We have 9 crystals of two elements and want one with a minimum optical phonon frequency of 65.5 cm⁻¹, within 4.0 cm⁻¹. The minimum optical phonon frequency is calculated for one candidate at a time, with WC using GPAW 26.7.0.

Earlier calculations already give the volume per atom of each candidate, as listed in the table below.

| candidate | structure | volume per atom (Å³) |
|---|---|---|
| YPb3 | Cu3Au type | 27.74 |
| In2Ge | antifluorite | 25.78 |
| GaP | wurtzite | 20.59 |
| PtS | P4_2/mmc | 18.42 |
| Si3C5 | P-43m | 9.15 |
| Na3Au | Fm-3m | 23.90 |
| CaCl2 | Pnnm | 27.50 |
| BaSi2 | P4_332 | 24.91 |
| Ga2Au | antifluorite | 19.02 |

In earlier results for crystals of two elements, the volume per atom and the minimum optical phonon frequency have mostly moved in opposite directions, so that a larger volume per atom usually means a lower minimum optical phonon frequency. We follow this pattern when choosing the next candidate.

Our first choice is Ga2Au, and its minimum optical phonon frequency turns out to be 146.3 cm⁻¹. Too high. Na3Au, with a larger volume per atom of 23.90 Å³, comes next. It yields 68.6 cm⁻¹. Since the result lies within the tolerance of the target, this is the crystal we were searching for.